**Selecting among crystals of space group Pmn2_1 by their band gap**

Using PBE in the unnamed code, we went through 10 crystals of space group Pmn2_1 one candidate at a time, looking for one with a band gap of 1.732 eV, within 0.070 eV. The table below gives the mean atomic mass of each candidate, which is known beforehand.

```
candidate,mean atomic mass (u)
CdSiO3,37.7
PdPtGe2,111.7
AlInAs2,72.9
WBiAs,155.9
MgCoO2,28.8
OsAsP,98.7
GaHO2,25.7
CdGeAs2,83.7
Si2SnC,46.7
NiPtSi2,77.5
```

Earlier work on crystals of space group Pmn2_1 shows that their mean atomic mass and band gap mostly move in opposite directions: a higher mean atomic mass tends to mean a smaller band gap. This informs our choice. We begin with OsAsP, whose band gap comes out at 0.734 eV. Being below the target, this calls for a candidate with a lower mean atomic mass. Si2SnC, at 46.7 u, gives 0.342 eV. The result for Si2SnC moved away from the target, against the rule of thumb, so the mean atomic mass is not all that matters here. We continue the search. Since the value is too low, the next candidate should have a lower mean atomic mass. We chose GaHO2, with 25.7 u, and found 2.988 eV. The last two results, joined by a straight line, suggest a mean atomic mass of about 35.7 u. Among the remaining crystals, CdSiO3 with 37.7 u is closest. Its result is 1.779 eV. The result falls within the tolerance, so this is the crystal the search was after.